For SrRuO3 (I4/mcm), we search for the biaxial strain in the (001) plane that gives a density of 6.66 g/cm³ within 0.01 g/cm³. The runs use PBEsol in the unnamed plane-wave code. Calculations are available only at -1, -0.5, 0, +0.5 and +1 %.

A first run at 0 % yields 6.62 g/cm³.

So far the value is too low. The next setting is −0.5 %, chosen because stretching a crystal usually lowers its density. It gives 6.66 g/cm³.

This is within the tolerance of the target, so the search stops.